Finding a crystal of the desired refractive index among crystals that contain bromine

Among 11 crystals that contain bromine, one was sought whose refractive index came to 2.35, to within 0.03. The candidates were calculated one by one with PBEsol, using the unnamed code.

The table below lists the minimum direct gap of the candidates, taken from earlier calculations.

| candidate | structure | minimum direct gap (eV) |
|---|---|---|
| Rb4Br3Cl | Im-3m | 4.2 |
| Rb2IBrO6 | R3m | 3.2 |
| Li6BrClO2 | P4/mmm | 4.5 |
| BiBrO | Pnma | 2.8 |
| Ca5Br8Cl2 | P4/n | 4.3 |
| PbBrF | P4/nmm | 2.5 |
| Na6CdBr8 | Fm-3m | 3.3 |
| CaBr2 | Pnnm | 4.5 |
| Pb5Br8Cl2 | P4/n | 2.5 |
| K2Na3Br5 | I4/mmm | 4.0 |
| Cs2ZrBr6 | Fm-3m | 2.7 |

Earlier results for crystals that contain bromine had shown that those with a larger minimum direct gap mostly had a lower refractive index, and this guided the choice.

1. Starting with CaBr2, the calculation gave 1.82.
2. The result fell short of the target, and a candidate with a smaller minimum direct gap was chosen, Rb2IBrO6 at 3.2 eV. This gave 1.82.
3. As the value was below the target, PbBrF was calculated next, having a smaller minimum direct gap, 2.5 eV. It gave 2.35.

This result met the target of 2.35 within the tolerance, so the crystal sought had been identified after three runs.